The task is to find, among 15 crystals of three elements, a crystal with a formation energy of -1.1282 eV/atom, give or take 0.1000 eV/atom. Calculations with PBEsol, carried out in the unnamed code, are made for one candidate after another. The mean nearest-neighbour distance of every candidate is already known from earlier calculations, as the following table shows.

\begin{tabular}{lrr}
\hline
candidate & structure & mean nearest-neighbour distance (Å) \\
\hline
GaSb3P4 & Cm & 2.54 \\
CaPd5Se & P4/mmm & 2.61 \\
ThCr2Ge2 & I4/mmm & 2.61 \\
GeSO3 & P2\_1/m & 1.65 \\
TiNbO4 & Cm & 1.90 \\
BaTaS3 & P6\_3/mmc & 2.65 \\
Hf2SnO6 & P-3m1 & 2.18 \\
Co2RhRu2 & R3m & 2.54 \\
InAlN2 & P3m1 & 1.95 \\
ZnCd5O6 & Amm2 & 2.15 \\
CoNiSi4 & R-3m & 2.29 \\
Ba2SiO4 & Pnma & 1.92 \\
TiMo2Si6 & C222 & 2.51 \\
CaIrSi3 & I4mm & 2.49 \\
BaZnO2 & Cmcm & 2.16 \\
\hline
\end{tabular}

For crystals of three elements, earlier results suggest that the mean nearest-neighbour distance and the formation energy tend to rise together: a larger mean nearest-neighbour distance mostly comes with a higher formation energy. This guides the choice of candidates.

We start with CaPd5Se, for which the calculation gives -0.4221 eV/atom. Because the last value is too high, the next candidate should have a smaller mean nearest-neighbour distance. CaIrSi3, at 2.49 Å, is chosen and yields -0.6837 eV/atom. A linear estimate from the last two results places the target at a mean nearest-neighbour distance of roughly 2.29 Å. Among those left, CoNiSi4, with 2.29 Å, is nearest, and its result is -0.5564 eV/atom. The calculation for CoNiSi4 goes against the rule of thumb, since the result moved away from the target. Other factors besides the mean nearest-neighbour distance matter, but we continue the search. Since the value lies above the target, we turn to a crystal with a smaller mean nearest-neighbour distance, namely ZnCd5O6 with 2.15 Å, and obtain -1.0685 eV/atom. Because this result meets the target of -1.1282 eV/atom within the tolerance, this crystal is the one the search was after.